Among 11 crystals of space group P3m1, I am looking for one with a band gap of 1.626 eV, within 0.100 eV. I calculate the band gap one candidate at a time with vdW-DF-C09 in SIESTA. For the structures I used geometries previously relaxed with r2SCAN. Here is the mean atomic mass of every candidate, known in advance.

```
candidate     mean atomic mass (u)
KYMgH6                          18
LaLuO3                          72
Zr3HfRe8                       162
Al5InN6                         28
Al5GaN6                         24
In3Ni2Au3Pd4                   123
AlGaBN3                         25
Al2Ga3InAs6                     69
Hf3TiAl2C2                      83
KLaMgH6                         23
In3Ni2Cu3Pd4                    90
```

For crystals of space group P3m1, the band gap is mostly smaller where the mean atomic mass is higher, according to earlier results. This guided my choice. The first candidate is KYMgH6, with a band gap of 1.827 eV. Above target, so the next candidate is Al5GaN6, with a higher mean atomic mass of 24 u. It gives 3.599 eV. Against the rule of thumb, Al5GaN6 took the result further from the target. The mean atomic mass is clearly not the only factor, and the search goes on. Since the result is too high, I moved to Hf3TiAl2C2, whose mean atomic mass is higher at 83 u. The result is 0.000 eV. From a linear estimate over the last two runs, the mean atomic mass should be about 56 u. The closest remaining candidate is Al2Ga3InAs6 at 69 u, which gives 0.343 eV. The value is too low. So the next pick is Al5InN6, whose mean atomic mass is lower, at 28 u. It gives 1.571 eV. This crystal is the one that matches the target of 1.626 eV, so the search is complete.